### Tuning the volume per atom of Au3Pd3Sn2 (Pmm2) by biaxial strain in the (001) plane

The question is at which biaxial strain in the (001) plane the volume per atom of Au3Pd3Sn2 (Pmm2) reaches 16.981 Å³, to within 0.005 Å³. We answer it by calculation with PBEsol in GPAW. We should keep in mind that runs can only be made at the following settings: -2.4, -1.6, -0.8 and 0 %.

Starting at 0 %, we find 17.036 Å³. The value so far is too high. Since stretching a crystal usually gives it more volume, the next setting should lie on the side this indicates, and so we take -1.6 %, which gives 16.979 Å³. This result is within the tolerance, so the search is finished.